**Adjustment of biaxial strain in its plane to reach a set mean nearest-neighbour distance for Si3C5 (single layer)**

Calculations with MACE-MPA-0+D3(BJ) in MACE 0.3.16 were used to find at which biaxial strain in its plane the mean nearest-neighbour distance of Si3C5 (single layer) came to 1.5758 Å, within 0.0010 Å. The available settings were limited to -1.6, -0.8, 0, +0.8 and +1.6 %, and no runs were made at other values.

A first calculation at 0 % yielded 1.5717 Å. The value so far was too low. Since stretching a crystal usually moves its atoms apart, the next run used +0.8 %, which gave 1.5781 Å. The results for the neighbouring settings 0 % and +0.8 % lay on either side of 1.5758 Å, and both were outside the tolerance. The closest was 1.5781 Å, obtained with +0.8 %. Interpolating linearly between the two results gave about +0.51 % for the target.